At which biaxial strain in the (0001) plane does the mean nearest-neighbour distance of WN (wurtzite) reach 2.015 Å, within 0.001 Å? Calculations with PBE in GPAW answer this. Runs could be performed at -3.6, -2.4, -1.2 and 0 % and at no other settings.

The search begins at 0 %, which gives 2.002 Å. With the first run placed at the extreme end of the range and its result too low, the search could only move in one direction. -2.4 % was therefore tried next, giving 2.015 Å. That result is within the tolerance, and no further runs were needed.